Target: a mean nearest-neighbour distance of 2.587 Å for W3Si5Ge (Fmm2), to within 0.002 Å, by varying the pressure. Calculations were done with PBE in VASP 6.6.1. Only 0, 4, 8, 12 and 16 GPa can be used as settings for the runs.

Starting at 0 GPa, we obtain 2.611 Å. The value so far is too high. Since pressure usually brings the atoms closer together, the next run uses 4 GPa, which gives 2.599 Å. The last two points, joined by a straight line, meet the target at about 8.0 GPa. We used 8 GPa, the nearest setting, which gives 2.588 Å. Close enough to 2.587 Å, so the search is complete.